Among 16 crystals that contain tin, we search for a density of 6.586 g/cm³, with a tolerance of 0.200 g/cm³. The density is calculated for one candidate after another, with r2SCAN in the unnamed plane-wave code.

We already know the mean atomic mass for all candidates. The table shows these values.

```
candidate   structure  mean atomic mass (u)
VWSn2S8          C2/m                  60.7
KLaSn2Se6      P4/mmm                  88.9
InSn             C2/m                 116.8
Si6SnC          P-42m                  37.4
CdSn2O3          C2/m                  66.3
Si4SnC5           I-4                  29.1
BaSrZrSnO6      F-43m                  53.1
Ag2Sn            Cmcm                 111.5
AuSn2Sb2         C222                 135.6
Ni3Sn        P6_3/mmc                  73.7
AuRhSn2         P-3m1                 134.3
SnO2           C222_1                  50.2
SnC             I-4m2                  65.4
ZnSnS2          P-4m2                  62.1
Ru2SnPbO6      P4/mmm                  62.4
SnPb2S3          Immm                 104.9
```

I used a trend from earlier results for crystals that contain tin. In these, a higher mean atomic mass mostly comes with a higher density. The search begins with SnO2. Its density is 3.663 g/cm³. The value is too low, so the next crystal needs a higher mean atomic mass. We try KLaSn2Se6 (88.9 u) and get 5.063 g/cm³. A straight line through the last two results puts the target at a mean atomic mass of about 131.0 u. Of the crystals left, AuRhSn2 comes closest, at 134.3 u. It gives 10.803 g/cm³. Fitting a straight line to the last two results, we expect the target at a mean atomic mass of about 100.9 u. The best match left is SnPb2S3, with 104.9 u. This gives 6.703 g/cm³. This is within the tolerance. So this crystal is the one, found after four runs.